Target: a lattice parameter b of 4.766 Å for Nb2AsP (Pc), within 0.007 Å. Calculations with PBE in CP2K search over pressure. Available settings for runs: 0, 3, 6 and 12 GPa, and none in between.

A first calculation at 6 GPa yields 4.787 Å. The value so far is too high. Since pressure usually shortens the lattice parameters, the next run uses 12 GPa, which gives 4.751 Å. No setting meets the target of 4.766 Å. It lies between the results of the neighbouring settings 6 GPa and 12 GPa, but neither is within tolerance. The closest is 12 GPa, at 4.751 Å. A straight line between the two results reaches the target at about 9.5 GPa.